# Finding the right biaxial strain in the (0001) plane for a chosen mean nearest-neighbour distance in TaNb4C5 (R-3m)

At which biaxial strain in the (0001) plane does the mean nearest-neighbour distance of TaNb4C5 (R-3m) reach 2.251 Å, within 0.003 Å? Calculations with PET-OMAD-S in UPET can answer this. Runs were possible at a fixed set of settings only. These were 0, +1.5, +3 and +4.5 %.

At 0 %, the calculation gives 2.220 Å. It is known that stretching a crystal usually moves its atoms apart. With the value too low, the search turns to +3 %. The result there is 2.244 Å. Draw a straight line through the last two points. It reaches the target near +3.9 %. At +4.5 %, the nearest option, the result is 2.259 Å. Between +3 % and +4.5 % there are no other settings to try. Their results fall on either side of 2.251 Å, but neither is close enough. The nearer one is +3 %, which gives 2.244 Å. A straight line between the two results crosses the target at about +3.7 %.

Below is a list of every run, from first to last.

| strain (%) | mean nearest-neighbour distance (Å) |
|---|---|
| 0 | 2.220 |
| 3 | 2.244 |
| 4.5 | 2.259 |